### The strain along [11-20] under uniaxial stress that gives AlN (wurtzite) a chosen mean nearest-neighbour distance

Calculations with PBEsol, run in VASP, were used to find the strain along [11-20] under uniaxial stress that brings the mean nearest-neighbour distance of AlN (wurtzite) to 1.8923 Å, allowing a deviation of 0.0004 Å. Calculations for this entry are available only at -1.5, -0.75, 0, +0.75 and +1.5 %.

Starting at -1.5 %, the calculation gives 1.8837 Å. The value so far is too low, and since stretching a crystal usually moves its atoms apart, the next setting to try is 0 %, which gives 1.8915 Å. The direction is right but the distance too short. At +0.75 %, further along, the value comes out at 1.8924 Å. The value is close enough to the target of 1.8923 Å, which ends the search after three runs.